The task is to find the biaxial strain in the (0001) plane at which SiC (P6_3mc) has a band gap of 2.368 eV, to within 0.008 eV. The answer is sought through r2SCAN calculations in Quantum ESPRESSO. The calculations start from structures relaxed beforehand with PBE. Results can be obtained at 0, +0.5, +1 and +1.5 % and at no other setting.

The first calculation, at 0 %, yields 2.391 eV. At the extreme setting used first, the value was too high. This leaves only the settings on one side to be tried. The run at +1 % gives 2.350 eV. The straight line through the two most recent results meets the target at about +0.56 %. The nearest possible setting is +0.5 %, and it gives 2.388 eV. No available setting meets the target. Settings +0.5 % and +1 % are adjacent and bracket 2.368 eV, yet both miss it by more than the tolerance. The nearer result, 2.350 eV, comes from +1 %, and a straight line between the two results crosses the target at roughly +0.76 %.